Using r2SCAN in the unnamed plane-wave code, we look for the isotropic strain that brings the shortest interatomic distance of TiSi2 (Fddd) to 2.614 Å, allowing a tolerance of 0.010 Å. Calculations are available only at the following settings: -5.34, -5.29, -2.69, 0, +0.86, +2.66 and +4.09 %.

The search opens with a run at −5.29 %, which gives 2.392 Å. The current value is too low, and the physics offers a clear guide here: stretching the lattice lengthens the bonds. Following this, the search turns to −2.69 %, where the value is 2.455 Å. Fitting a straight line to the last two results gives an estimate of about +3.872 %. The nearest available choice is +4.09 %, where the calculation returns 2.614 Å. This meets the target of 2.614 Å within the tolerance, which concludes the search after three runs.